The strain along [001] under uniaxial stress at which the c-axis Drude plasma energy of AlCo (CsCl type) reaches 4.00 eV, within 0.01 eV, is sought here by calculations with PBEsol in the unnamed plane-wave code. The settings considered here are restricted to -2, -1, +1 and +2 %.

At -2 %, a value of 3.98 eV is obtained. The first calculation used the setting at one end of the range and gave a value below the target. The search was accordingly restricted to the remaining side, where -1 % yielded 4.00 eV. The result is therefore sufficiently close to the target of 4.00 eV, and no further runs were needed.